# Matching a prescribed transverse speed of sound within a set of crystals of space group P6_3mc

Which of 9 crystals of space group P6_3mc has a transverse speed of sound of 1.82 km/s, within 0.10 km/s? We calculate transverse speed of sound for one candidate at a time, at the PET-MAD-S 1.6 level with UPET. Earlier calculations give the mean nearest-neighbour distance of each candidate, as listed below.

| candidate | mean nearest-neighbour distance (Å) |
|---|---|
| BeAgSb | 2.47 |
| ZrSiC2 | 1.96 |
| KNaAu4 | 2.96 |
| SiC | 1.89 |
| TaSiC2 | 1.95 |
| TiNbAlC | 2.31 |
| HgZnTe2 | 2.70 |
| HfSiC2 | 1.96 |
| TiSiC2 | 1.92 |

Among crystals of space group P6_3mc, a larger mean nearest-neighbour distance has mostly gone with a lower transverse speed of sound in earlier results. The choice of candidates follows this trend.

Starting with KNaAu4 yields 1.51 km/s. Next is HgZnTe2, whose mean nearest-neighbour distance of 2.70 Å is smaller. Its result is 1.63 km/s. The linear estimate for mean nearest-neighbour distance is about 2.29 Å. Of the remaining candidates, TiNbAlC (2.31 Å) is nearest and returns 4.71 km/s. A larger mean nearest-neighbour distance is needed, and BeAgSb (2.47 Å) is calculated next, returning 1.64 km/s. Combining the completed calculations with the search criterion places the mean nearest-neighbour distance of the sought crystal between 2.31 Å and 2.47 Å. None of the untested candidates lies within this window. Among the crystals computed so far, BeAgSb came closest, with 1.64 km/s.